A crystal with a maximum zone-centre phonon frequency without LO shift of 491 cm⁻¹, within 10 cm⁻¹, is sought among 9 crystals of space group I4/mmm that contain sulfur. One candidate at a time is calculated with SevenNet-0 in SevenNet 0.13.0.

The mean nearest-neighbour distance of each candidate is known from earlier calculations. The values are listed below.

| candidate | mean nearest-neighbour distance (Å) |
|---|---|
| Y2CuS4 | 2.451 |
| Ba3SO2 | 2.736 |
| La2CuS4 | 2.568 |
| Mg5SeS4 | 2.591 |
| Sc2CuS4 | 2.325 |
| Sc2SO2 | 2.267 |
| Mg2HgSn2S5 | 2.624 |
| Nb2S5 | 2.330 |
| Ba2Hf2SO5 | 2.327 |

We rely on a trend found in earlier results for crystals of space group I4/mmm that contain sulfur. A larger mean nearest-neighbour distance there mostly comes with a lower maximum zone-centre phonon frequency without LO shift. This trend informs which candidate to try. Starting with Mg2HgSn2S5, the result is 302 cm⁻¹. Since the value is too low, Nb2S5 is taken next for its smaller mean nearest-neighbour distance of 2.330 Å. The result is 489 cm⁻¹. The result agrees with the target of 491 cm⁻¹ within the tolerance. This crystal is the one looked for.